Sr2ZrTiO6 (I4/m) with the biaxial strain in the (110) plane varied to match a required in-plane stress

We wanted to find the biaxial strain in the (110) plane at which the in-plane stress of Sr2ZrTiO6 (I4/m) came to 5.060 GPa, within 1.000 GPa, and answered this with PBEsol calculations in VASP. The available settings were -3, -1.5, +1.5 and +3 %, and no calculations were made between or beyond them.

At -3 %, the first calculation gave -13.010 GPa.

At this stage the value was too low. It is known that more stretching needs more tensile stress. The search therefore continued with -1.5 %, and the result was -6.082 GPa.

Drawing a straight line through the last two results, we estimated the target at about +0.9 %. We ran at +1.5 %, the nearest available setting, and obtained 5.326 GPa.

The value was within the tolerance of the target, which ended the search.

For reference, the runs were tabulated as follows, in the sequence in which they were performed.

```
strain (%)  in-plane stress (GPa)
-3                        -13.010
-1.5                       -6.082
1.5                         5.326
```